Which pressure gives BeS (zinc blende) an isotopically pure lattice thermal conductivity at 300 K of 307 W/(m K)? A result within 9 W/(m K) counts as a hit. Runs are made with PBEsol in GPAW 26.7.0. Settings in between cannot be run. The allowed settings are 0, 3, 6, 9 and 12 GPa.

The first setting tried is 0 GPa. It yields 206 W/(m K). The first run used the setting at one end of the range, and its result was too low. Only settings on one side of it are left. The next run uses 6 GPa. It gives 313 W/(m K). This value is close enough to the target. No further runs are needed. An interpolation between the runs puts exactly 307 W/(m K) at about 5.66 GPa.